# Notes on strain along [001] under uniaxial stress and the target maximum zone-centre phonon frequency without LO shift of SnO2 (rutile)

The maximum zone-centre phonon frequency without LO shift of SnO2 (rutile) should come to 864.55 cm⁻¹ (tolerance 0.60 cm⁻¹). The strain along [001] under uniaxial stress is varied, and each setting is calculated with rigid-ion Morse in LAMMPS. Runs can be done only at -3, -1.5, 0, +1.5 and +3 %.

First run at 0 %: 857.25 cm⁻¹. The value is below the target. To learn the direction, +3 % is tried next and gives 851.91 cm⁻¹.

Straight-line estimate: -4.1 %. The run at -3 %, nearest to it, yields 864.54 cm⁻¹. Target reached, and the search ends after three runs.